Search over biaxial strain in the (100) plane for the target band gap of TiSi3O8 (Cmmm)

For TiSi3O8 (Cmmm), the biaxial strain in the (100) plane is varied until the band gap equals 1.927 eV within 0.010 eV. Each run is a PBEsol calculation in VASP. The accessible settings are limited to -2.4, -1.6, -0.8 and 0 %.

The search starts at 0 %, which gives 1.706 eV. First run at an extreme setting: value too low. Remaining settings are all on one side. Next run: -0.8 %, result 1.781 eV.

From a straight line through the two latest results, the target falls at roughly -2.36 %. The closest available setting is -2.4 %. It yields 1.933 eV. This is within tolerance of the target, and the search ends.